Among 12 crystals of space group R3m that contain carbon, we seek one whose formation energy is -0.68 eV/atom within 0.04 eV/atom, calculating candidates one by one with PBEsol in VASP.

Values of the volume per atom, known from earlier calculations, are given for each candidate in the table below.

```json
[
  {"candidate": "HfNb3WC5", "volume per atom (Å³)": 11.054},
  {"candidate": "ZrVWC2", "volume per atom (Å³)": 12.003},
  {"candidate": "Si5GeC4", "volume per atom (Å³)": 11.962},
  {"candidate": "Ti3VWC5", "volume per atom (Å³)": 9.714},
  {"candidate": "ZrSi4C5", "volume per atom (Å³)": 11.395},
  {"candidate": "Ru4GeC3", "volume per atom (Å³)": 12.356},
  {"candidate": "ZrSi6Ge2C5", "volume per atom (Å³)": 13.564},
  {"candidate": "Ta4C3", "volume per atom (Å³)": 12.135},
  {"candidate": "Zr2Ta3Si2C3", "volume per atom (Å³)": 14.004},
  {"candidate": "Si11GeC2", "volume per atom (Å³)": 17.279},
  {"candidate": "Hf4CrCN4", "volume per atom (Å³)": 10.907},
  {"candidate": "Zr2Si3C5", "volume per atom (Å³)": 12.561}
]
```

Among crystals of space group R3m that contain carbon, a larger volume per atom mostly goes with a higher formation energy, according to earlier results. The search uses this trend to pick the next candidate.

First, ZrSi4C5 is calculated, giving a formation energy of -0.12 eV/atom.

A value that is too high calls for a smaller volume per atom, so Ti3VWC5, whose volume per atom is 9.714 Å³, is calculated next, giving -0.69 eV/atom.

This crystal is the one sought, which ends the search after two runs.